Tuning the maximum zone-centre phonon frequency without LO shift of In2SeS (R3m) through the pressure

For In2SeS (R3m), where does the maximum zone-centre phonon frequency without LO shift hit 274.92 cm⁻¹, to within 2.00 cm⁻¹, as we vary the pressure? We find out with PBE+D3(BJ) in VASP 6.6.1. Now, runs can be done at 0, 2, 4 and 6 GPa, but not at any other setting.

Our opening run at 0 GPa yields 261.39 cm⁻¹.
An extreme setting was tried first, and its value is too low. The search therefore moves to the remaining side, starting with 2 GPa, which yields 271.42 cm⁻¹.
We're heading in the right direction, just not far enough yet. Going on to 4 GPa gives 280.65 cm⁻¹.
So 2 GPa and 4 GPa sit next to each other in the list of settings, and the target, 274.92 cm⁻¹, falls between their results, yet neither is close enough. The best we can do is 2 GPa, which gives 271.42 cm⁻¹. Drawing a straight line between the two results, the target would be reached at about 2.8 GPa.